Using VASP with PBEsol, I determine at which biaxial strain in the (001) plane the density of TiMo3N4 (P2/m) is 8.38 g/cm³, to within 0.03 g/cm³. The protocol allows runs at 0, +1.5, +3 and +4.5 % and at no other settings.

I start at +4.5 %. The result is 7.85 g/cm³. The last run left the value too low. Given that stretching a crystal usually lowers its density, the next setting should be +3 %. With it I get 8.02 g/cm³.

From a straight line through the last two results, I expect the target near -0.2 %. At 0 %, the nearest setting I can use, the result is 8.39 g/cm³. The result lies within the tolerance. I end the search after three runs.

Below, the runs described in this protocol are given in the order in which I made them.

| strain (%) | density (g/cm³) |
|---|---|
| 4.5 | 7.85 |
| 3 | 8.02 |
| 0 | 8.39 |